At which biaxial strain in the (001) plane does the volume per atom of FeNi3 (C2/m) come to 11.080 Å³, within a tolerance of 0.010 Å³? To answer this, a series of EAM calculations was run in LAMMPS. Calculations are available only at -0.5, 0, +0.5 and +1 %, so the answer can be given only in terms of these settings.

Starting at 0 %, the first run returns 11.058 Å³.

It is established that stretching a crystal usually gives it more volume. As the value found up to this point is too low, the search continued at +1 %, where the calculation gave 11.153 Å³.

Because the results at 0 % and +1 % lie on either side of the target, +0.5 %, a setting between the two, is chosen next, and it gives 11.107 Å³.

Since the target of 11.080 Å³ falls between the results at 0 % and +0.5 %, two adjacent settings, and neither is within the tolerance, the search concludes without a match. The nearer of the two is 0 %, which gave 11.058 Å³, and a linear interpolation suggests that the target would be reached near +0.22 %.

The complete sequence of runs set out above is given in the table below, from the first calculation to the last.

\begin{tabular}{lr}
\hline
strain (\%) & volume per atom (Å³) \\
\hline
0 & 11.058 \\
1 & 11.153 \\
0.5 & 11.107 \\
\hline
\end{tabular}